# A search over the share of In replaced by Ga for a target lattice parameter a of ScIn3O6 (R3)

For ScIn3O6 (R3), I determine with PBEsol calculations in VASP 6.6.1 the share of In replaced by Ga at which the lattice parameter a comes to 5.1477 Å within 0.0300 Å. I could only run calculations at 0, 33.3, 66.7 and 100 %, so the answer is restricted to these settings.

A first calculation at 33.3 % results in 5.3471 Å. The value so far exceeds the target. To find the right direction, I make a second run at 100 % and find 5.0839 Å. The runs at 33.3 % and 100 % enclose the target. A run at 66.7 % in between yields 5.2207 Å. I could not find a setting that reaches 5.1477 Å within the tolerance. The neighbouring settings 66.7 % and 100 % bracket the target, yet both miss it. I report 100 % as the closest, at 5.0839 Å, and a straight line between the two results crosses the target at roughly 84 %.